# The lattice parameter a of TiSiC2 (R3m) as a function of pressure

A series of PET-OMat-S calculations in UPET 0.3.1 was undertaken to establish the pressure at which the lattice parameter a of TiSiC2 (R3m) lies within 0.0030 Å of 3.1699 Å. The available settings are limited to 0, 3, 6 and 12 GPa, and calculations at intermediate values are not possible.

The initial run was made at 12 GPa and produced 3.1226 Å. Because pressure usually shortens the lattice parameters, a value that is too low indicates which side of the range to pursue. The run at 3 GPa was chosen on that basis and yields 3.1718 Å. The search is therefore complete, having required two runs in total.